**Search for a target minimum direct gap among crystals that contain aluminium**

The minimum direct gap of 12 crystals that contain aluminium is calculated one candidate after another with LDA in Quantum ESPRESSO 7.5, until one is within 0.09 eV of 0.52 eV.

The following table gives the volume per atom of every candidate. These values come from earlier calculations.

| candidate | volume per atom (Å³) |
|---|---|
| AlB5N6 (Cm) | 6.46 |
| AlGa3P4 (Cm) | 19.68 |
| ScAlCO (R-3m) | 11.20 |
| Al2InN3 (P3m1) | 11.77 |
| Al4Sb3As (P3m1) | 26.85 |
| AlAs (wurtzite) | 22.37 |
| ScAlInN3 (P3m1) | 10.42 |
| AlInAs2 (R3m) | 24.78 |
| Al6Sb2As3P (Pmm2) | 23.82 |
| Al5As3P2 (R3m) | 21.41 |
| La2ScAlO6 (P4/mmm) | 11.62 |
| Al3InSb4 (R3m) | 29.61 |

For crystals that contain aluminium, earlier results indicate that the minimum direct gap is mostly smaller when the volume per atom is larger. This rule guided the next choice.

The first candidate is ScAlInN3, with a minimum direct gap of 2.15 eV. The value exceeds the target. Next is AlGa3P4, whose volume per atom is larger, at 19.68 Å³. The result is 1.38 eV. The value is above the target, and Al6Sb2As3P, with a larger volume per atom of 23.82 Å³, is tried next. It gives 0.77 eV. From the last two results, a linear estimate gives roughly 25.52 Å³ for the volume per atom. The candidate left that comes nearest is AlInAs2 (24.78 Å³). It gives 0.51 eV. This is the crystal being searched for, and the search ends after four runs.